Target: a mean nearest-neighbour distance of 2.572 Å for MoSi2 (I4/mmm), within 0.001 Å. The setting varied is pressure, and the mean nearest-neighbour distance is calculated with PET-OMAD-S using UPET 0.3.1. Only the following settings can be checked: 0, 1.5, 3, 4.5 and 6 GPa.

The first run, at 3 GPa, gives 2.581 Å. The value so far is too high. Since pressure usually brings the atoms closer together, the next run moves to 4.5 GPa, which gives 2.576 Å. The next setting comes from a straight line through the last two runs, which hits the target at roughly 5.7 GPa. Nearest available is 6 GPa, with 2.572 Å. Since this is within tolerance, the search ends after three runs.